**Setting the mean nearest-neighbour distance of ZnSnO2 (Pm): a search over pressure**

At which pressure does the mean nearest-neighbour distance of ZnSnO2 (Pm) reach 2.073 Å, within 0.001 Å? This is answered with PBE+D3(BJ) calculations in GPAW 26.7.0. The available settings are limited to 0, 2, 4 and 6 GPa.

At 4 GPa the result is 2.060 Å.

The last result was too low. Given that pressure usually brings the atoms closer together, 0 GPa is chosen next. It yields 2.073 Å. This meets the target of 2.073 Å within tolerance, so no further runs are needed.